### Pressure needed for a chosen lattice parameter c in WMo (R-3m)

I look for the pressure that gives WMo (R-3m) a lattice parameter c of 12.6199 Å, within 0.0040 Å. Method: PBE, run in VASP. I can only run the calculation at 0, 3, 6 and 9 GPa.

The first run, at 6 GPa, gives 12.5606 Å. So far the result is too low. I know that pressure usually shortens the lattice parameters. That points to 3 GPa, and there I got 12.5889 Å. From a straight line through the last two runs: about -0.3 GPa. Next run at 0 GPa, the closest I can use. Result: 12.6215 Å. This result is within the tolerance, so no further runs are needed.